Crystals that contain cadmium screened for a target Young's modulus

There are 11 crystals that contain cadmium to choose from. The aim is a Young's modulus of 94 GPa, within 5 GPa. Candidates are calculated one after the other with optB88-vdW in SIESTA 5.4.2. We begin with known results. Earlier calculations provide the formation energy of each candidate, as listed below.

```
candidate  structure  formation energy (eV/atom)
Zn3CdO4        Pm-3m                     -1.6008
CdHgS2          P3m1                     -0.5753
CdPSe3           R-3                     -0.3062
CdTe        wurtzite                     -0.3812
CdS         wurtzite                     -0.8045
CdAsSe3          R-3                     -0.1972
CdS        rock salt                     -0.7494
CdPbPF        P4/nmm                     -0.9545
LaCd       CsCl type                     -0.3431
ZnCd3O4        Pm-3m                     -1.4599
CaCdPF        P4/nmm                     -1.9562
```

Earlier results for crystals that contain cadmium show a pattern. Those with a higher formation energy mostly have a lower Young's modulus. This guides the choice of candidates.

We begin with LaCd. The result is 51 GPa. This is too low. The next candidate should have a lower formation energy. We take CdS (rock salt), with a formation energy of -0.7494 eV/atom. It gives 95 GPa. With this result the target is met. The search ends here.